Which of the crystals with the Heusler structure that contain mercury had the formation energy we wanted

The search ran over 10 crystals with the Heusler structure that contain mercury, looking for a formation energy of −0.4218 eV/atom within 0.0300 eV/atom. Candidates were calculated one after another with MACE-MPA-0 in MACE.

The table below gave the volume per atom for every candidate, taken from earlier calculations.

```
candidate  volume per atom (Å³)
Ti2CdHg                   18.99
CdFe2Hg                   16.54
Mn2CdHg                   17.92
LiMg2Hg                   19.45
TiHgPt2                   17.24
CdCo2Hg                   15.63
AgAuHg2                   20.29
ZrCu2Hg                   16.54
Ni2HgGe                   14.52
LuMgHg2                   22.34
```

For crystals with the Heusler structure that contain mercury, earlier results suggested that when the volume per atom was larger, the formation energy was mostly lower. That steered the choice.

Our first calculation was for Ti2CdHg and gave a formation energy of 0.0592 eV/atom. To bring the value down, the next pick had a larger volume per atom. It was LuMgHg2, whose volume per atom was 22.34 Å³, and the result was −0.4168 eV/atom. So LuMgHg2 met the target, at −0.4168 eV/atom.